### Finding the pressure at which CO2 (Pbcn) reaches a wanted lattice parameter c

At which pressure does the lattice parameter c of CO2 (Pbcn) reach 5.433 Å, within 0.030 Å? We answer this with HSE06+D3 calculations in VASP. Runs can be performed at 0, 1.5, 3, 4.5 and 6 GPa, but not at any intermediate setting.

Our first run is at 0 GPa and gives 5.966 Å. The value we have is too high, and pressure usually shortens the lattice parameters. This places the next run at 1.5 GPa, which returns 5.705 Å. Fitting a straight line to the last two runs gives about 3.1 GPa. Running at 3 GPa, the nearest setting, yields 5.539 Å. The last two runs suggest, on a straight line, a setting of about 4.0 GPa. We use 4.5 GPa and get 5.432 Å. This matches the target of 5.433 Å within the tolerance, so the search ends.